**Worked exercise: searching crystals that contain chromium for a given maximum atomic spin moment**

Our target is a maximum atomic spin moment of 2.55 μB, with a tolerance of 0.04 μB. The candidates are 9 crystals that contain chromium. We compute their maximum atomic spin moments one by one with rSCAN in VASP.

We already know the volume per atom for every candidate from earlier calculations. They are collected in the following table.

```
candidate,structure,volume per atom (Å³)
CrFeNiPt,Pmm2,12.837
CrAuO2,R-3m,12.021
TaCrC2,R-3m,10.168
NbCrC2,R-3m,10.242
CrAgO2,R-3m,11.966
CrFePdPt,Pmm2,14.196
CrFeAuPt,Pmm2,14.909
TaCrC2,P4/mmm,10.339
CrMoC2,R-3m,9.659
```

Earlier results give us a guide for crystals that contain chromium. The volume per atom and the maximum atomic spin moment mostly rise together in them. So a larger volume per atom points to a larger maximum atomic spin moment.

A first calculation for CrMoC2 yields a maximum atomic spin moment of 2.36 μB. We are below the target. We therefore move to a larger volume per atom. The candidate TaCrC2 (P4/mmm) has 10.339 Å³ and gives 2.58 μB. This lies within the tolerance. The search therefore stops at this crystal.